## How the biaxial strain in the (001) plane can bring GaIn3N4 (Cm) to a wanted in-plane stress

In this section I look for the biaxial strain in the (001) plane that brings the in-plane stress of GaIn3N4 (Cm) to 2.871 GPa, within 0.300 GPa, with calculations done in the chgnet package at the CHGNet 0.3.0 level. Only the settings -2.4, -1.2, +1.2 and +2.4 % were available for the runs.

I started with a run at −1.2 %, which gives −1.432 GPa. Physics gives a clear hint here: more stretching needs more tensile stress. With the value too low, the next setting to try was +2.4 %, and it produced 2.881 GPa. This meets the target of 2.871 GPa within the tolerance, which brought the search to an end.